# Which of the crystals that contain fluorine has the wanted minimum direct gap?

Which of 11 crystals that contain fluorine has a minimum direct gap of 10.495 eV, within 0.200 eV? To answer this, we calculate the minimum direct gap with PBE0@PBE in GPAW 26.7.0, one candidate at a time. Before these calculations, the structures had been relaxed with another method, r2SCAN.

The following table lists the candidates together with their mean atomic mass, which is already known.

```
candidate         structure  mean atomic mass (u)
ZnAgF3                 Pnma                    46
CsCaF3     cubic perovskite                    46
Cs3AlF6               Fm-3m                    54
Cs2PtF6               Fm-3m                    64
CaF2               fluorite                    26
PbClF                P4/nmm                    87
NaBiF6                  R-3                    43
RbCaF3     cubic perovskite                    37
Cs2LiLaF6             Fm-3m                    53
YSeF                   R-3m                    62
NaSbF6                Fm-3m                    32
```

The choice is guided by earlier results for crystals that contain fluorine. In these, a higher mean atomic mass mostly comes with a smaller minimum direct gap.

Our first choice is YSeF, and its minimum direct gap turns out to be 5.022 eV. As the value falls short of the target, a crystal with a lower mean atomic mass is chosen next. This is CaF2, at 26 u, and the result is 10.506 eV. This crystal therefore meets the target, and the search stops after two runs.